Which share of Si replaced by W brings the lattice parameter a of SiC (zinc blende) to 4.6974 Å within 0.0200 Å? Runs with revPBE in Quantum ESPRESSO answer this. The search is limited to 0, 25, 75 and 100 %. Runs at other settings are not possible.

Starting at 25 % yields 4.5096 Å. Below target. With only one run the direction is unclear, so we test 75 %, which gives 4.6376 Å. A straight line through the last two runs reaches the target near 98 %. The closest available setting is 100 %, which gives 4.7104 Å. The result meets the tolerance. We stop here.